The question for GaBPN (P3m1) is which biaxial strain in the (0001) plane puts its phonon-limited hole mobility at 300 K normal to the strained plane at 73.9 cm²/(V s), allowing 0.4 cm²/(V s) either way. We find out with PBEsol calculations in Quantum ESPRESSO 7.5. For the mobility, the bands were fitted to HSE06 in VASP, and the electron–phonon couplings come from a GGA in Quantum ESPRESSO. Only the settings 0, +1.2, +2.4 and +3.6 % were available for the calculations.

Our first run is at 0 %, and it comes out at 79.0 cm²/(V s). With the first run at an extreme setting and its value too high, every remaining setting lies on one side of it. Of these, we take +2.4 % next, and it gives 73.7 cm²/(V s). The result is within the tolerance, so the search is complete after two runs in total. Interpolation between the runs puts the point of exactly 73.9 cm²/(V s) at about +2.31 %.